The task is to find the share of Ni replaced by Pt at which the lattice parameter a of Ni4W (I4/m) reaches 5.98 Å, within 0.03 Å. Calculations with PBEsol in the unnamed plane-wave code answer it. Only 0, 25, 50, 75 and 100 % can be used. Other settings are not available for runs.

At 0 %, the first calculation gives 5.67 Å. The first run used the setting at one end of the range. Its value was too low. Only settings on one side remain. The next run uses 25 %. It gives 5.83 Å. The last two runs suggest, on a straight line, a setting of about 48 %. The nearest available one is 50 %. At 50 %, the value is 5.97 Å. The result meets the target of 5.98 Å within the tolerance. The search stops after three runs.

The table lists all runs described above. They appear in the order they were made.

| share replaced (%) | a (Å) |
|---|---|
| 0 | 5.67 |
| 25 | 5.83 |
| 50 | 5.97 |